Searching among crystals of space group I-42d for a chosen minimum direct gap

Calculations with PBEsol in Quantum ESPRESSO are made one candidate at a time, to find which of 11 crystals of space group I-42d has a minimum direct gap of 1.21 eV, within 0.09 eV. Structural relaxation was done beforehand, with PBE. Each candidate comes with a known mean atomic mass, shown in the following table.

<table>
<tr><th>candidate</th><th>mean atomic mass (u)</th></tr>
<tr><td>InAlN2</td><td>42.5</td></tr>
<tr><td>LiAgF2</td><td>38.2</td></tr>
<tr><td>La2PbS4</td><td>87.6</td></tr>
<tr><td>BeSiN2</td><td>16.3</td></tr>
<tr><td>GeSiC2</td><td>31.2</td></tr>
<tr><td>SiO2</td><td>20.0</td></tr>
<tr><td>MgSiN2</td><td>20.1</td></tr>
<tr><td>Si2GeN4</td><td>26.4</td></tr>
<tr><td>TiSi2N4</td><td>22.9</td></tr>
<tr><td>Hf2GeN4</td><td>69.4</td></tr>
<tr><td>GeSn2N4</td><td>52.3</td></tr>
</table>

For crystals of space group I-42d, earlier calculations suggest that the minimum direct gap is mostly smaller when the mean atomic mass is higher. The choice of candidates follows that trend.

1. The first candidate is MgSiN2, and its minimum direct gap comes out as 3.57 eV.
2. Since the value is above the target, GeSn2N4 follows, its mean atomic mass of 52.3 u being higher. It returns 0.36 eV.
3. A straight line through the last two results puts the target at a mean atomic mass of about 43.8 u. Of the candidates left, InAlN2 comes nearest (42.5 u), and it gives 1.21 eV.

That matches the target of 1.21 eV, so this crystal is the one sought.